This search varies the biaxial strain in the (001) plane for CoIr3 (Cmmm). The target is a density of 18.98 g/cm³, give or take 0.03 g/cm³. The calculations use PET-OMat-S in UPET. Runs are possible only at 0, +0.75, +1.5 and +2.25 %.

The search begins with a run at 0 %, which gives 19.20 g/cm³.

The value so far is too high. We know that stretching a crystal usually lowers its density. This points to +0.75 % as the next setting. It gives 18.98 g/cm³.

This is close enough to the target of 18.98 g/cm³. The search is complete.